## Searching among films that contain cadmium for a chosen ionisation energy

The task is to pick out, from 12 films that contain cadmium, one that has an ionisation energy of 5.65 eV within 0.04 eV. We calculate the ionisation energy for a single candidate at a time with r2SCAN, run in VASP. Before these calculations, the crystal structures had already been relaxed with a different method, PBE.

The band gap of each candidate is already known from earlier calculations, and the table below lists it.

```
candidate,crystal structure,film,band gap (eV)
Cd3Se2S(100),Imm2,4.3 Å,2.327
CdSiAs2(110),I-42d,6.3 Å,0.636
ZnCd2SeS2(11-20),P3m1,8.3 Å,2.104
CdSnO3(100),C2/m,5.8 Å,1.395
Cd3Hg2Te4Se(100),I-4m2,9.3 Å,1.179
SrCdGeTe4(100),–,"13 Å, Te at the surface",0.846
HgCdSe2(11-20),P3m1,8.8 Å,1.349
Mg5CdO6(100),C2/m,13.9 Å,1.561
Cd2SeS(11-20),R-3m,4.0 Å,1.384
Cd5Te3S2(110),–,"12 Å, S at the surface",1.192
Zn4CdSe5(11-20),R3m,4.1 Å,2.652
CdPdO2(110),Pmna,5.3 Å,0.952
```

We can let earlier results guide the search. Among films that contain cadmium, those with a larger band gap have mostly also shown a higher ionisation energy.

We begin with HgCdSe2(11-20), whose ionisation energy comes out as 5.93 eV.

To bring the value down toward the target, we pick a crystal with a smaller band gap, namely Cd3Hg2Te4Se(100) with 1.179 eV. It yields 5.41 eV.

Estimate by straight line: band gap ≈ 1.257 eV. Next Cd5Te3S2(110) (1.192 eV): 5.65 eV.

This crystal therefore meets the target of 5.65 eV within the tolerance, and the search stops after three runs.